## Finding the share of Si replaced by As that gives Si3Pb (R3m) the wanted lattice parameter c

This search looks for the share of Si replaced by As that gives Si3Pb (R3m) a lattice parameter c of 21.4266 Å, within 0.0500 Å. All runs use PET-OMat-S in UPET. Only a fixed set of settings is available for runs, namely 0, 4.76, 8.33 and 16.67 %.

We start at 4.76 % and get 20.5066 Å. That is too low, and from one run we cannot tell which way to go, so the second run is at 0 %. It gives 20.4222 Å. Moving the other way, the run at 16.67 % gives 21.4568 Å. With that, the result is inside the tolerance and no further runs are needed. An interpolation between the runs puts exactly 21.4266 Å at roughly 16.29 %.